## Which of the films with (010) faces meets a target electron affinity

This search looks for an electron affinity of 3.8 eV, within 0.1 eV, among 10 films with (010) faces, calculating one candidate at a time with PBE in GPAW 26.7.0. From earlier calculations, the candidates have the following band gaps:

```
candidate        crystal structure    film  band gap (eV)
TeO2(010)               P2_12_12_1   5.1 Å           3.06
Mg3ZnO4(010)                  C2/m   7.6 Å           1.32
Al4SbAsP2(010)                  Cm   6.1 Å           0.21
Na2Bi2TeS3(010)                 Cm   6.3 Å           0.52
Ga3SbAs2(010)                 Imm2  12.6 Å           0.57
Al2GaSb3(010)                 Imm2  19.8 Å           0.62
SiGeN2O(010)                    Cc   8.6 Å           2.25
Mg4CdO5(010)                  Immm   8.8 Å           2.11
BaF2(010)                     Pnma   6.2 Å           5.59
AlGa2As3(010)                 Imm2   6.1 Å           0.38
```

Within films with (010) faces, earlier results indicate that the electron affinity is mostly smaller where the band gap is larger. This guides which candidate comes next. First calculated is TeO2(010): 2.8 eV. A smaller band gap should raise the result, so Mg4CdO5(010) (2.11 eV) follows and gives 2.9 eV. Since the result lies below the target, Al2GaSb3(010) comes next, with a smaller band gap of 0.62 eV. Its value is 4.1 eV. Drawing a straight line through the two latest points gives a band gap near 0.99 eV, so Mg3ZnO4(010) (1.32 eV) is next. It gives 3.3 eV. After four runs, the search stops without a result. The results and the search rule place the wanted band gap between 0.62 eV and 1.32 eV. None of the untried candidates lies in this interval. The nearest value came from Al2GaSb3(010): 4.1 eV.